Finding a crystal with a set mean nearest-neighbour distance among crystals of space group Pm

I have 11 crystals of space group Pm to choose from, and I want one with a mean nearest-neighbour distance of 1.9425 Å within 0.0300 Å. I compute the mean nearest-neighbour distance for one candidate at a time, with PBE in VASP. Here is the mean atomic mass of every candidate, known in advance.

| candidate | mean atomic mass (u) |
|---|---|
| Hf2TiVO8 | 48.6 |
| Ti4Nb2C3N3 | 37.9 |
| Al6Sb3As2P | 59.0 |
| Zn6Al3GaO12 | 33.4 |
| LiAgCO3 | 29.1 |
| PdPt3Si2Ge2 | 111.6 |
| Ti3PtSi4 | 56.4 |
| Hf2TiSi4Ge | 73.7 |
| Al2GaInN4 | 36.8 |
| Zn4TeSe2S | 72.4 |
| Mg8TeSeS6 | 37.1 |

Earlier results for crystals of space group Pm indicate that the mean nearest-neighbour distance tends to be larger when the mean atomic mass is higher, so I chose candidates with this in mind.

I started with Mg8TeSeS6. Its mean nearest-neighbour distance comes out as 2.4922 Å.

Since the result is too high, I moved to LiAgCO3, whose mean atomic mass is lower at 29.1 u. The result is 1.5432 Å.

A straight line through the last two results puts the target at a mean atomic mass of about 32.5 u. Of the remaining candidates, Zn6Al3GaO12 comes nearest (33.4 u), and it gives 1.9518 Å.

With this result, I have found the crystal I was looking for, after three runs.